## Searching among crystals of space group Cm that contain sulfur for a target formation energy

Among 12 crystals of space group Cm that contain sulfur, one is sought with a formation energy of −0.714 eV/atom, within 0.050 eV/atom. Since each formation energy must be calculated with PBEsol in VASP, the candidates are taken one by one.

For all candidates, the mean atomic mass is known in advance:

| candidate | mean atomic mass (u) |
|---|---|
| Ta2BiPS4O4 | 66.17 |
| MgCd4HgSe4S2 | 87.88 |
| ZrSeS | 67.42 |
| Ge6TeS5 | 60.31 |
| SnPbTeS | 121.39 |
| ZnHgS2 | 82.52 |
| MgCd5SeS5 | 68.80 |
| La4C4SO3 | 56.98 |
| ZrSn3Se2S6 | 66.47 |
| ZnCd7S8 | 69.30 |
| Zn3Sn2Se4S | 78.15 |
| Ag4TeSeS4 | 76.63 |

For crystals of space group Cm that contain sulfur, earlier results indicate that a higher mean atomic mass mostly goes with a higher formation energy, and the choice of candidates is guided by this. The first candidate is Zn3Sn2Se4S, and its formation energy comes out as −0.399 eV/atom. This is too high, so a crystal with a lower mean atomic mass is chosen next: ZrSeS, with a mean atomic mass of 67.42 u. It gives −1.452 eV/atom. A linear estimate from the last two results suggests a mean atomic mass of about 74.94 u. The closest remaining candidate is Ag4TeSeS4, at 76.63 u, which yields −0.031 eV/atom. According to a straight line through the last two points, the target lies at a mean atomic mass of about 72.20 u. The remaining candidate closest to this is ZnCd7S8 (69.30 u), giving −0.635 eV/atom. From the last two results, a linear estimate places the target near a mean atomic mass of 68.34 u. MgCd5SeS5, with 68.80 u, is the nearest candidate left and gives −0.735 eV/atom. This agrees with the target of −0.714 eV/atom within the tolerance, which identifies the crystal sought after five runs.